The question here is at which share of P replaced by Sb the mean nearest-neighbour distance of AlGaAsP (R3m) reaches 2.502 Å, within 0.006 Å. We answer it with PET-OMAD-S calculations in UPET. The set of settings that can be run is fixed to 0, 33.3, 66.7 and 100 %.

Our first setting is 33.3 %, which gives 2.417 Å. Since the result falls short and a single run shows no direction, we check 100 % as well. There the value is 2.505 Å. That is close enough to 2.502 Å, and the search ends after two runs. Exactly 2.502 Å would correspond to about 97.7 %, going by interpolation between the runs.